# The biaxial strain in the (10-10) plane at which Mg3As2 (P-3m1) attains a specified strain normal to the plane

At which biaxial strain in the (10-10) plane does the strain normal to the plane of Mg3As2 (P-3m1) reach −1.5 %, within 0.2 %? This is determined here through PBEsol calculations in VASP 6.6.1. Calculations are available only at the following settings: -2, -1, +1 and +2 %.

At −1 %, the initial calculation yields 0.9 %. At this stage the result is too high. It is known that a crystal that is stretched in a plane usually gets thinner across it. The search therefore moves to +1 %, where the value is −0.8 %. The straight line through the previous two results meets the target at about +1.8 %. Taking the nearest available setting, +2 %, the value obtained is −1.6 %. With this result inside the tolerance, the search stops.